**Search over thickness of a film with (110) faces for a target surface energy of VN (zinc blende)**

For VN (zinc blende), the thickness of a film with (110) faces is varied until the surface energy comes to 2.011 J/m², within 0.004 J/m². The calculations use LDA in VASP 6.6.1. The choice of setting is restricted to 4.6, 7.7, 10.8 and 13.8 Å.

The search begins at 10.8 Å, which gives 1.953 J/m².

This is below the target. One run does not show which way to go, so a second run is made at 7.7 Å. It gives 1.985 J/m².

The direction was right, but the step was too short. Continuing to 4.6 Å gives 2.013 J/m².

This is within the tolerance, and the search ends after three runs.